**Reaching a target minimum direct gap in H2C4SN (P2_1/c) by varying the pressure**

Which pressure gives H2C4SN (P2_1/c) a minimum direct gap of 2.80 eV, within 0.01 eV? We find out by calculation with LDA in VASP 6.6.1. Structure relaxation was done separately, with HSE06+D3. Runs are available only at 0, 1.5, 3, 4.5 and 6 GPa.

We begin at 0 GPa. The result is 2.90 eV. The search starts at the edge of the range of settings. That first value is already too high. So every remaining candidate lies on one side. Next comes 3 GPa. The result is 2.73 eV. Draw a straight line through the last two results. It meets the target near 1.8 GPa. We run the nearest setting, 1.5 GPa, and get 2.80 eV. The result is close enough to 2.80 eV. The search is complete after three runs.